## Crystals of two elements screened for a wanted volume per atom

Among 11 crystals of two elements, we looked for a volume per atom of 29.54 Å³, within 0.80 Å³. The volume per atom was computed with PBE+TS in VASP 6.6.1 for one candidate at a time. The mean atomic mass of each candidate is known and given in the table.

| candidate | structure | mean atomic mass (u) |
|---|---|---|
| HgSe | zinc blende | 139.8 |
| ScF3 | ReO3 type | 25.5 |
| TiAl | CsCl type | 37.4 |
| PbSe | rock salt | 143.1 |
| AlCl | rock salt | 31.2 |
| GeH | P-3m1 | 36.8 |
| BN | zinc blende | 12.4 |
| HgS | zinc blende | 116.3 |
| TiC | WC type | 29.9 |
| MoSe2 | P6_3/mmc | 84.6 |
| ZrN | rock salt | 52.6 |

We guided the choice by a trend seen in earlier results for crystals of two elements. Those with a higher mean atomic mass mostly show a larger volume per atom.

TiAl was calculated first. It gives 14.95 Å³.

To raise the result, we chose HgS, whose mean atomic mass is higher (116.3 u). This gives 26.11 Å³.

A linear estimate places the target near a mean atomic mass of 140.5 u. The closest remaining candidate is HgSe, with 139.8 u, which gives 29.58 Å³.

This is the crystal that was sought.